There are 10 crystals that contain lead to choose from. We want one whose minimum direct gap is 3.19 eV, to within 0.10 eV. The minimum direct gap is calculated for each candidate in turn, with VASP at the PBEsol level.

For each candidate, the mean nearest-neighbour distance is known from earlier calculations. The table lists these values.

<table>
<tr><th>candidate</th><th>structure</th><th>mean nearest-neighbour distance (Å)</th></tr>
<tr><td>Nb2PbO6</td><td>P-31m</td><td>2.047</td></tr>
<tr><td>SnPbO3</td><td>Pca2_1</td><td>2.092</td></tr>
<tr><td>WPbO4</td><td>I4_1/a</td><td>1.932</td></tr>
<tr><td>Nb2SnPb3O9</td><td>Cm</td><td>2.055</td></tr>
<tr><td>Hg2Pb2Te3Se</td><td>Pm</td><td>2.840</td></tr>
<tr><td>Pb3Te2S</td><td>I4/mmm</td><td>3.036</td></tr>
<tr><td>Cs2Pb2Br3Cl3</td><td>Pmmm</td><td>3.087</td></tr>
<tr><td>Pb2TeSe</td><td>R-3m</td><td>3.102</td></tr>
<tr><td>TiSnPb2S6</td><td>Amm2</td><td>2.411</td></tr>
<tr><td>WGePbO6</td><td>P2</td><td>1.796</td></tr>
</table>

The choice is guided by earlier results for crystals that contain lead. They show that a larger mean nearest-neighbour distance mostly comes with a smaller minimum direct gap.

First up is Pb2TeSe, with a minimum direct gap of 0.42 eV.

The result is below the target. The next candidate should have a smaller mean nearest-neighbour distance. We take WPbO4, whose mean nearest-neighbour distance is 1.932 Å, and get 3.19 eV.

The result is close enough to the target. So this crystal is the one we wanted.